### A target electron affinity among films with (100) faces that contain oxygen

Which of these 16 films with (100) faces that contain oxygen has an electron affinity of 3.372 eV, within 0.200 eV? We find out by calculating one candidate after another with r2SCAN in VASP 6.6.1. From earlier calculations, the band gap of each candidate is already known:

| candidate | crystal structure | film | band gap (eV) |
|---|---|---|---|
| WO3(100) | P4/ncc | 10.5 Å | 1.84 |
| KAg2AsO4(100) | I-42m | 11.8 Å | 0.96 |
| ThSO(100) | P4/nmm | 5.9 Å | 2.90 |
| SiO2(100) | rutile | 10.5 Å | 5.57 |
| Mg5ZnO6(100) | C2/m | 19.0 Å | 3.82 |
| CaLaAlO4(100) | I4mm | 7.4 Å | 3.67 |
| GeO2(100) | rutile | 6.6 Å | 3.02 |
| LiGaO2(100) | Pna2_1 | 8.1 Å | 2.44 |
| BSbO4(100) | I-4 | 9.6 Å | 3.16 |
| NbCrO4(100) | I-4m2 | 7.7 Å | 1.34 |
| LaClO(100) | P4/nmm | 12.4 Å | 4.60 |
| Ca4Bi2O(100) | I4/mmm | 4.7 Å | 0.87 |
| NbVBi2O8(100) | I-4m2 | 7.4 Å | 3.43 |
| In2O3(100) | C2/m | 17.4 Å | 1.28 |
| Mg2Ge3O8(100) | C2/m | 4.9 Å | 3.86 |
| Sr2GaSbO6(100) | I4/m | 8.3 Å | 1.65 |

Among films with (100) faces that contain oxygen, a larger band gap has mostly gone with a smaller electron affinity in earlier results, so the search uses that.

We start with NbCrO4(100), which gives 4.284 eV.

Above target. Next is WO3(100), with a larger band gap of 1.84 eV. Result: 7.141 eV.

The result for WO3(100) moved away from the target, against the rule of thumb. So the band gap is not all that counts. The search goes on. Since that is too high, we pick a crystal with a larger band gap, namely SiO2(100) at 5.57 eV. It gives 3.469 eV.

This is the crystal that was sought, with a value matching 3.372 eV.